## TlPbI2Br (Pmmm): matching a target band gap by varying the pressure

The question was at which pressure the band gap of TlPbI2Br (Pmmm) reached 1.10 eV, within 0.03 eV. We answered it with r2SCAN calculations in GPAW 26.7.0. Runs were possible only at 0, 0.5, 1, 1.5 and 2 GPa.

The first run was at 1 GPa. It gave 0.97 eV. That was too low. One run did not show which way to go, so we tried 1.5 GPa. It gave 0.84 eV. From the last two runs, a straight line gave about 0.50 GPa. We took 0.5 GPa, the closest available. It gave 1.10 eV. This lay within the tolerance of the target, so we stopped.